### Controlling the band gap of SrSe (rock salt) through the biaxial strain in the (001) plane

To locate the biaxial strain in the (001) plane giving a band gap of 2.08 eV (within 0.01 eV) for SrSe (rock salt), a series of PBEsol calculations was run in SIESTA 5.4.2. The grid of settings comprised -3.6, -2.4, -1.2 and 0 % only.

The first run, at 0 %, gave 2.31 eV. Since the result from the extreme setting used first was too high, all remaining candidates lay on one side of it. The run with -2.4 % followed and yielded 2.16 eV. According to a linear estimate based on the last two runs, the target lay at about -3.7 %. The next run was therefore made at -3.6 %, giving 2.07 eV. The result met the target of 2.08 eV within the tolerance, so no further runs were made.